We look for a crystal among 10 crystals that contain germanium with a band gap of 1.5 eV. A deviation of up to 0.2 eV is accepted. Each candidate is calculated separately with VASP at the PBE0 level. All calculations start from structures relaxed with r2SCAN. The table below gives the known mean atomic mass of each candidate.

```
candidate,structure,mean atomic mass (u)
ZrHf2GeO8,Cm,54
HfSi2GeO8,P-1,36
SiGeSn2O8,Cmmm,39
SiGeSn2O8,C2,39
ZnCu2GeTe4,I-42m,97
Mg2Ge,antifluorite,40
SiGe5P8,Pm,46
Zr2TiGeO8,Cm,36
Si2GeSn,P31m,62
Si2GePbO8,P3m1,39
```

Among crystals that contain germanium, a higher mean atomic mass mostly goes with a smaller band gap. This comes from earlier results. It helps us pick the next candidate.

First up is Zr2TiGeO8, with a band gap of 5.5 eV. The result is above the target. The next candidate should have a higher mean atomic mass. We take Si2GeSn, whose mean atomic mass is 62 u, and get 1.5 eV. This crystal matches the target within the tolerance. The search is done.